At which share of Ni replaced by Pd does the density of Ni3C (R-3c) reach 8.666 g/cm³, within 0.100 g/cm³? Calculations with HSE06 in the unnamed plane-wave code are used to find it. Calculations are limited to 0, 16.7, 50, 83.3 and 100 %.

Run 1, at 50 %: 9.524 g/cm³. This is above the target. One run does not show which way to go, so a second run is made at 100 %. It gives 10.539 g/cm³. From the last two runs, a linear estimate gives roughly 8 %. The closest setting that can be used is 0 %. It yields 8.195 g/cm³. A straight line through the last two runs reaches the target at about 20 %. The nearest available setting is 16.7 %, which gives 8.652 g/cm³. This matches the target within tolerance. Four runs in total.